### Setting the biaxial strain in the (11-20) plane for a given density of GaFeO3 (R32)

The density of GaFeO3 (R32) is to be brought to 5.452 g/cm³, within 0.010 g/cm³, by choice of the biaxial strain in the (11-20) plane. Runs at several settings are calculated with PBE in VASP 6.6.1. Runs may be carried out at -2.4, -1.2, 0, +1.2 and +2.4 %, and at no other settings.

At 0 %, a value of 5.564 g/cm³ is found in the first run. It is known that stretching a crystal usually lowers its density. With the current value too high, the search was therefore moved to +1.2 %, which gave 5.491 g/cm³.

A straight line through the last two runs reaches the target at about +1.8 %. The nearest available setting, +2.4 %, gives 5.419 g/cm³. Between the neighbouring settings +1.2 % and +2.4 % the target of 5.452 g/cm³ is crossed, yet neither result falls within the tolerance. The best result, 5.419 g/cm³, was obtained at +2.4 %. If a straight line is drawn between the two results, 5.452 g/cm³ is reached at about +1.8 %.